For TiC (rock salt), we vary the biaxial strain in the (001) plane until the in-plane stress matches 8.41 GPa to within 1.00 GPa, calculated with r2SCAN in the unnamed plane-wave code. Runs can be carried out only at -1.6, -0.8, +0.8 and +1.6 %, with no intermediate settings.

Starting from -0.8 %, the calculation gives -4.93 GPa.
+0.8 % is chosen next because the value is too low and more stretching needs more tensile stress. This run gives 4.53 GPa.
From a straight line through the last two runs, the target lies near +1.46 %. Running at the nearest setting, +1.6 %, yields 8.67 GPa.
This value falls inside the tolerance, which concludes the search.

For reference, each run is listed below in order of execution.

```
strain (%),in-plane stress (GPa)
-0.8,-4.93
0.8,4.53
1.6,8.67
```